The aim is to find the biaxial strain in the (001) plane that brings the band gap of Zn2SiGeN4 (P2_1) to 4.42 eV, with a tolerance of 0.01 eV. Runs were done with HSE06@PBE in GPAW 26.7.0. The crystal structures had been relaxed beforehand with LDA, a different method from the one used here. Runs can only be performed at the following settings: -0.5, 0, +0.5 and +1 %.

A first calculation was made at 0 %, giving 4.36 eV. Too low a value is obtained. To find the direction, a further run was made at +1 %, with a result of 4.20 eV.

A straight line through the last two runs reaches the target at about −0.37 %. The nearest available setting is −0.5 %, which gives 4.42 eV. That lies within the tolerance, and no further runs were needed.

For reference, the complete set of runs is given below, in the order in which they were performed.

| strain (%) | band gap (eV) |
|---|---|
| 0 | 4.36 |
| 1 | 4.20 |
| −0.5 | 4.42 |